Selecting from films that contain gold by electron affinity

Among 13 films that contain gold, one with an electron affinity of 2.378 eV, within 0.100 eV, is sought. Candidates are calculated one at a time with HSE06@PBE in GPAW. Before these calculations, all structures had been relaxed with PBE.

For each candidate, the band gap is known from earlier calculations:

\begin{tabular}{lrrr}
\hline
candidate & crystal structure & film & band gap (eV) \\
\hline
CsRbAu2Se2(010) & – & 11 Å, Rb at the surface & 2.43 \\
AlAuO2(11-20) & P6\_3/mmc & 7.3 Å & 1.62 \\
Cs3RbNa2Au6Se6(010) & – & 11 Å, Na at the surface & 2.28 \\
RbAuBr3(010) & C2/m & 7.5 Å & 2.20 \\
K2Au2GeSe4(010) & – & 10 Å, Se at the surface & 2.25 \\
CsAu(110) & CsCl type & 15.5 Å & 1.54 \\
CsAuBr3(100) & I4/mmm & 15.9 Å & 1.71 \\
RbAu(110) & CsCl type & 14.8 Å & 0.97 \\
K6Au6Ge3Te4Se8(010) & – & 10 Å, Te at the surface & 2.01 \\
Cs3RbK2Au6Se6(010) & – & 11 Å, K at the surface & 2.39 \\
Cs3RbAg2Au6Se6(010) & – & 11 Å, Ag at the surface & 1.91 \\
KNa2AuO2(001) & Pnnm & 7.9 Å & 2.55 \\
Au2S3(010) & Fdd2 & 7.2 Å & 1.03 \\
\hline
\end{tabular}

For films that contain gold, earlier results link a larger band gap to lower values of electron affinity in most cases, which guides the choice of candidate.

For CsAuBr3(100), the first candidate, the electron affinity is 5.037 eV.

This is more than the target, which points toward a larger band gap. KNa2AuO2(001), with 2.55 eV, gives 1.593 eV.

Through the last two results, a straight line meets the target near a band gap of 2.36 eV. Cs3RbK2Au6Se6(010), with 2.39 eV, is closest of those left and gives 2.337 eV.

Being close enough to 2.378 eV, this crystal ends the search.